The ionisation energy of films with (110) faces: a search for a target value

We seek, among 10 films with (110) faces, a crystal with an ionisation energy of 4.8 eV. A deviation of 0.1 eV is accepted. Each candidate is calculated separately with LDA, using VASP. The structures used here come from an earlier relaxation with PBEsol.

Each candidate's band gap is available from earlier calculations. These values appear in the table that follows.

```
candidate,crystal structure,film,band gap (eV)
Si3SO5(110),–,"11 Å, S at the surface",2.841
TiC(110),zinc blende,6.7 Å,0.300
Cs3I2Br(110),P4/mmm,12.5 Å,3.485
SnPb4Se5(110),I4/mmm,12.1 Å,0.588
NaPN2(110),I-42d,8.8 Å,2.887
Y2Si2O7(110),C2/m,16.1 Å,4.157
Rb4HCl3(110),P4/mmm,16.1 Å,2.772
YSc3InN5(110),I4mm,9.2 Å,0.637
SnC(110),zinc blende,"5.3 Å, H-capped",2.219
HfTiO4(110),Pmc2_1,10.7 Å,3.071
```

Earlier results for films with (110) faces show a pattern. Those with a larger band gap mostly have a higher ionisation energy. This guides the choice of candidates.

The first candidate is YSc3InN5(110). Its ionisation energy comes out as 3.8 eV. The result lies below the target. We therefore turn to a crystal with a larger band gap: SnC(110), at 2.219 eV. Its value is 4.9 eV. The search is complete after two runs. This is the crystal sought.